**Adjusting the biaxial strain in the plane normal to [001] to reach a target minimum direct gap in WS2 (P6_3/mmc)**

At which biaxial strain in the plane normal to [001] does the minimum direct gap of WS2 (P6_3/mmc) reach 1.66 eV, within 0.02 eV? To answer this I ran calculations with PBEsol in the unnamed code. The calculations can only be carried out at 0, +0.6, +1.2, +1.8 and +2.4 %, so the answer is limited to these settings.

The first run, at 0 %, gave 1.92 eV. With the extreme setting of the first run giving too high a result, every remaining candidate lay on a single side of it. Of these, +1.2 % was tried next, and the calculation returned 1.75 eV. The last two runs, joined by a straight line, suggest about +1.84 %. At +1.8 %, the nearest setting available, the result was 1.67 eV. With this result the target is met within the tolerance, after three runs.

The following table summarises each run in turn, from first to last.

| strain (%) | minimum direct gap (eV) |
|---|---|
| 0 | 1.92 |
| 1.2 | 1.75 |
| 1.8 | 1.67 |